The aim here is to find the strain along [0001] under uniaxial stress at which the uniaxial stress of Th2Sn3Bi3 (R-3m) reaches -1.13 GPa within 0.20 GPa, using r2SCAN calculations in VASP. Runs are available at -3, -1.5, +1.5 and +3 % and at no other settings, which means the setting in question can only be one of these.

A first calculation at -3 % yields -2.43 GPa.
It is known that more stretching needs more tensile stress. With the current value too low, this pointed the search toward +1.5 %, and the run there gave 0.89 GPa.
A straight line through the last two runs reaches the target at about -1.2 %, so the nearest available setting, -1.5 %, is taken next and gives -1.17 GPa.
That is close enough to -1.13 GPa to fall within the tolerance, and no further runs were needed.

Each run mentioned above appears in the table that follows, listed in the sequence in which it was made.

```
strain (%)	uniaxial stress (GPa)
-3	-2.43
1.5	0.89
-1.5	-1.17
```